I had 12 point defects in crystals that contain vanadium and wanted one with a maximum gap near the Fermi level of 0.64 eV, give or take 0.04 eV. Using PBEsol in GPAW, I calculated the maximum gap near the Fermi level for one candidate after another.

I started from earlier calculations, which provide the change in volume per atom of every candidate, as listed below.

<table>
<tr><th>candidate</th><th>crystal structure</th><th>defect</th><th>change in volume (%)</th></tr>
<tr><td>VCoNiSi3</td><td>R3m</td><td>Ta-doped, cell of 24 atoms</td><td>1.74</td></tr>
<tr><td>VInC2</td><td>Cm</td><td>11.1% Hf, +1.5% biaxial strain in the (11-20) plane</td><td>-0.40</td></tr>
<tr><td>Li7VAs4</td><td>C2/c</td><td>Te-doped, cell of 24 atoms</td><td>3.20</td></tr>
<tr><td>YVO4</td><td>I4_1/amd</td><td>Ti-doped, cell of 36 atoms</td><td>1.08</td></tr>
<tr><td>VF2</td><td>P4_2/mnm</td><td>O-doped, +0.5% biaxial strain in the (001) plane, cell of 24 atoms</td><td>-1.18</td></tr>
<tr><td>Ta3VO10</td><td>Pm</td><td>10% F</td><td>1.98</td></tr>
<tr><td>VAlC2</td><td>R3m</td><td>Pb-doped, cell of 28 atoms</td><td>2.93</td></tr>
<tr><td>VAlSe4</td><td>I-4</td><td>Ti-doped, cell of 30 atoms</td><td>-0.14</td></tr>
<tr><td>VCu3Se4</td><td>P-43m</td><td>Co-doped, cell of 32 atoms</td><td>-0.62</td></tr>
<tr><td>RbVF3</td><td>cubic perovskite</td><td>W-doped, cell of 40 atoms</td><td>1.56</td></tr>
<tr><td>VTl3Se4</td><td>I-43m</td><td>25% As</td><td>-6.41</td></tr>
<tr><td>VGaC2</td><td>R3m</td><td>Ti-doped, cell of 28 atoms</td><td>0.95</td></tr>
</table>

Earlier results for point defects in crystals that contain vanadium show that those with a larger change in volume per atom mostly have a larger maximum gap near the Fermi level, and I used this to guide my choice.

I began with Pb-doped VAlC2 and got 0.81 eV.

The result is above the target, so I picked Ta3VO10 with 10% F, whose change in volume per atom is smaller at 1.98 %. It gives 1.28 eV.

The rule of thumb failed for Ta3VO10 with 10% F, whose result moved away from the target. So the change in volume per atom is only part of the picture, and I continued. Since the value is too high, I chose Ti-doped VAlSe4, with a change in volume per atom of -0.14 %, which is smaller. The result is 0.35 eV.

A straight line through the last two results puts the target at a change in volume per atom of about 0.52 %. Of the remaining candidates, Ti-doped VGaC2 comes nearest (0.95 %), and it gives 0.65 eV.

That value is what I was looking for, so the search ends with this crystal.